Here we search 11 films that contain germanium for one whose ionisation energy comes to 6.3 eV within 0.1 eV. Calculations with LDA in CP2K are run for one candidate at a time.

The table below lists the mean nearest-neighbour distance for each candidate, taken from earlier calculations.

| candidate | crystal structure | film | mean nearest-neighbour distance (Å) |
|---|---|---|---|
| Zn2Ge2BiAs3(110) | – | 8 Å, Bi at the surface | 2.416 |
| Ge3TeSeS(010) | Cm | 4.0 Å | 2.509 |
| Ge3N4(0001) | P6_3/m | 4.6 Å | 1.756 |
| GeSnTe2(11-20) | – | 8 Å, Sn at the surface | 2.855 |
| Al2Ge2O7(001) | C2/c | 4.6 Å | 1.679 |
| Ge3Sn2Te5(11-20) | – | 10 Å, Sn at the surface | 2.799 |
| Sc2GeS4(100) | I-4m2 | 5.2 Å | 2.406 |
| Sc2GeTe3Se(100) | Imm2 | 8.6 Å | 2.659 |
| SiGePbC(11-20) | P3m1 | 3.8 Å | 1.983 |
| Ge3S2O4(101) | – | 7 Å, S at the surface | 1.925 |
| GePbTe2(11-20) | – | 8 Å, Pb at the surface | 2.884 |

To choose among the candidates, we relied on a trend seen in earlier results for films that contain germanium: a larger mean nearest-neighbour distance mostly goes with a lower ionisation energy.

Our first choice is Ge3Sn2Te5(11-20), with a calculated ionisation energy of 4.6 eV. That lies below the target, so we move to Ge3S2O4(101), which has a smaller mean nearest-neighbour distance of 1.925 Å. The calculation gives 6.3 eV. This crystal fulfils the target of 6.3 eV. It is the one we were looking for, found after two runs.